## Finding a crystal with a given mean nearest-neighbour distance among crystals that contain selenium

We look for a crystal with a mean nearest-neighbour distance of 2.49 Å, within 0.02 Å, among 12 crystals that contain selenium. Each candidate is calculated separately with rVV10, using the unnamed code. For all candidates, the mean atomic mass is known in advance, as shown below.

| candidate | structure | mean atomic mass (u) |
|---|---|---|
| GePbSe2 | Pmc2_1 | 109.44 |
| MoSnSe2S2 | Cm | 72.79 |
| WSn3Se4S4 | P-6m2 | 82.01 |
| WMo3Se6S2 | P3m1 | 84.14 |
| V2Te2SeS | Cm | 78.02 |
| Fe2P2Se3S3 | Cm | 50.67 |
| Ti2MoSe6 | C2/m | 73.95 |
| Ge3SnTeSe3 | Pm | 87.64 |
| PdSeS | Pca2_1 | 72.48 |
| H6SeC8 | P2_1 | 12.07 |
| Re3WTe3Se5 | P3m1 | 126.68 |
| GePbSe2 | R3m | 109.44 |

Earlier results for crystals that contain selenium show that those with a higher mean atomic mass mostly have a larger mean nearest-neighbour distance. This trend guides the choice of the next candidate.

The first candidate is GePbSe2 (Pmc2_1), and its mean nearest-neighbour distance comes out as 2.68 Å.

To bring the value down toward the target, we move to a lower mean atomic mass with Ge3SnTeSe3, whose mean atomic mass is 87.64 u. Its result is 2.66 Å.

The result lies above the target, so the next choice is Ti2MoSe6, with a lower mean atomic mass of 73.95 u. This gives 2.56 Å.

A straight line through the last two results puts the target at a mean atomic mass of about 64.37 u. Of the candidates left, PdSeS (72.48 u) comes nearest, and it gave 2.32 Å.

The result lies below the target, so the next choice is MoSnSe2S2, with a higher mean atomic mass of 72.79 u. This gives 2.50 Å.

This crystal is therefore the one that was looked for, and the search ends here.